We want the biaxial strain in the (001) plane at which the mean nearest-neighbour distance of ZrHf2TiO8 (P-42m) comes to 1.9752 Å, give or take 0.0007 Å. Calculations with PET-OMAD-S in UPET should tell us. For this study, runs are limited to -1.5, -1, -0.5 and 0 %, with nothing in between.

Starting point: 0 %, which gives 1.9842 Å. So far the result is too high. We know that stretching a crystal usually moves its atoms apart, so that points to -1 % as the next setting. It gives 1.9750 Å. Done. At -1 % the result is 1.9750 Å, close enough to 1.9752 Å, and it took two runs.